### Which of the crystals that contain aluminium has the wanted Young's modulus

Here is a search problem. Which of these 13 crystals that contain aluminium has a Young's modulus of 367.25 GPa to within 10.00 GPa? We answer it with UPET at the PET-OMAD-S level, one candidate after another. From earlier calculations we already know the volume per atom of every candidate:

```
candidate,volume per atom (Å³)
MgAl4CdS8 (F-43m),18.962
Al6Ga4InBSb12 (Cm),28.174
YAl (CsCl type),22.623
Sc2Al3GaN6 (Cm),9.547
Y2Al2GaN5 (R3m),13.491
AlN (rock salt),8.286
ScAl3Ir4 (Im-3m),14.028
Al3Ru2 (I4/mmm),13.434
AlAgHg2Se4 (I-42m),26.346
Al3Cu (P4/mmm),14.590
AlWMo2 (P4_2/mmc),14.989
Al2Ga3InP6 (Cm),21.061
Y2ScAlN4 (R3m),11.973
```

Among crystals that contain aluminium, a larger volume per atom has mostly gone with a lower Young's modulus in earlier results, which tells us where to look.

Starting with Y2ScAlN4, we get 284.78 GPa. Being below the target, the result points to a smaller volume per atom. For AlN (volume per atom 8.286 Å³), the calculation gave 514.39 GPa. A linear estimate from the last two results suggests a volume per atom of roughly 10.649 Å³. We take Sc2Al3GaN6, whose volume per atom of 9.547 Å³ is nearest, and get 369.07 GPa. The result is close enough, so the search can stop here with this crystal.